Among 11 crystals that contain silicon, a crystal is sought whose minimum direct gap is 5.17 eV, within 0.10 eV. Each candidate is calculated in turn with PBE, using CP2K. Before these calculations, the structures were relaxed with r2SCAN, which is not the method used here.

The mean atomic mass is already known for each candidate and is listed below.

\begin{tabular}{lr}
\hline
candidate & mean atomic mass (u) \\
\hline
ZrSi3O8 (P3) & 25.3 \\
Al2SiO5 (Cmcm) & 20.3 \\
SiGeO4 (Fmmm) & 27.5 \\
HfSiO4 (I4\_1md) & 45.1 \\
SiGeO4 (P321) & 27.5 \\
ZrHfSi2O8 (P2) & 37.8 \\
HfSiSe4 (I4\_1/amd) & 87.1 \\
Zn4SiGeO8 (P3m1) & 35.0 \\
ZrSi2GeO8 (P3) & 29.0 \\
Y2Si2O7 (Fd-3m) & 31.5 \\
ZrSi2GeO8 (C2/m) & 29.0 \\
\hline
\end{tabular}

Previous calculations on crystals that contain silicon show a tendency for the minimum direct gap to be smaller when the mean atomic mass is higher, and this informs the selection.

The search begins with ZrHfSi2O8. Its minimum direct gap is calculated as 4.01 eV. This is too low, so a crystal with a lower mean atomic mass is taken next: ZrSi3O8, whose mean atomic mass is 25.3 u. It gives 5.10 eV. This crystal fulfils the requirement. No further candidates are examined.